Aim: among 12 crystals that contain indium, find one with a mean nearest-neighbour distance of 2.1968 Å, within 0.0400 Å. Candidates are calculated one by one with r2SCAN in the unnamed code. Known mean atomic mass of the candidates:

\begin{tabular}{lrr}
\hline
candidate & structure & mean atomic mass (u) \\
\hline
In5As4P & Imm2 & 90.5 \\
Ga3InN4 & P-43m & 47.5 \\
ZnIn2SnO6 & R3 & 51.0 \\
In4Ag3Sb & Pm & 113.1 \\
InAs & NiAs type & 94.9 \\
ZrHfIn3Au3 & Fmm2 & 150.6 \\
In3AuPd4 & P-6m2 & 120.9 \\
Al2In4PN5 & P3m1 & 51.2 \\
Y3Mg2In & P-3m1 & 71.7 \\
AlIn3P2N2 & Amm2 & 57.7 \\
Al2InB3SbAs5 & Cm & 58.1 \\
ScInN2 & C2/m & 46.9 \\
\hline
\end{tabular}

Earlier results for crystals that contain indium show that a higher mean atomic mass mostly goes with a larger mean nearest-neighbour distance, which guides the choice. First candidate: Ga3InN4, with a mean nearest-neighbour distance of 1.9851 Å. To go up, the next choice is Al2InB3SbAs5, whose mean atomic mass of 58.1 u is higher. It gives 2.2101 Å. The result meets the target of 2.1968 Å, which ends the search with this crystal.